# Search among crystals of space group C2 for a specified value of the band gap

The task is to identify which of 13 crystals of space group C2 has a band gap of 2.382 eV within 0.100 eV. Candidates are calculated one after another with PBE, using VASP.

The following table lists the mean nearest-neighbour distance of the candidates as determined in earlier calculations.

```
candidate     mean nearest-neighbour distance (Å)
Zn2HgO3                                     2.052
KNaGeAs2                                    2.794
Mg10GaTl                                    3.092
MgGeSn2N4                                   2.044
SiSn2CO8                                    1.598
Cs2BiAsO4                                   2.223
RbLiBi2O4                                   2.176
Ag2P2Te5S                                   2.504
Li4AlGa2InO8                                1.879
TaNb5Al4Mo6                                 2.605
Ag4SiCO6                                    1.685
Ta3NbAs3P                                   2.585
In2SeS2                                     2.615
```

In earlier results for crystals of space group C2, the mean nearest-neighbour distance and the band gap mostly change in opposite directions. This relation, limited to crystals of space group C2, served as a guide in the search.

A first calculation is performed for MgGeSn2N4 and yields a band gap of 0.829 eV. A crystal with a smaller mean nearest-neighbour distance is required because the result lies below the target. SiSn2CO8, with a mean nearest-neighbour distance of 1.598 Å, is calculated next and gives 2.425 eV. This crystal is thus the one sought, and no further candidates were calculated. In total, two runs were made.